Screening crystals of two elements for a target minimum direct gap

The question is which of 10 crystals of two elements has a minimum direct gap of 3.41 eV, within 0.20 eV. The minimum direct gap is calculated for one candidate at a time, with TPSS in Quantum ESPRESSO 7.5. The structures used here were not relaxed with the same method. Their relaxation had been done with r2SCAN. The following table gives one known value per candidate, the mean atomic mass.

| candidate | structure | mean atomic mass (u) |
|---|---|---|
| CdS | wurtzite | 72.2 |
| HfO2 | rutile | 70.2 |
| HgF2 | fluorite | 79.5 |
| BaH2 | rutile | 46.4 |
| CaBr2 | fluorite | 66.6 |
| B2O3 | P3_121 | 13.9 |
| BeF2 | fluorite | 15.7 |
| WO3 | Cmcm | 58.0 |
| CaS2 | I4/mmm | 34.7 |
| CdF2 | rutile | 50.1 |

We use a rule from earlier results for crystals of two elements. In these crystals, the minimum direct gap mostly falls as the mean atomic mass rises. So a higher mean atomic mass points to a smaller minimum direct gap.

The search begins with CdS, which gives 1.36 eV. The value is too low. We therefore choose a crystal with a lower mean atomic mass. That crystal is CdF2, with 50.1 u. It gives 3.32 eV. This is within the tolerance of the target. This crystal is the one we were looking for.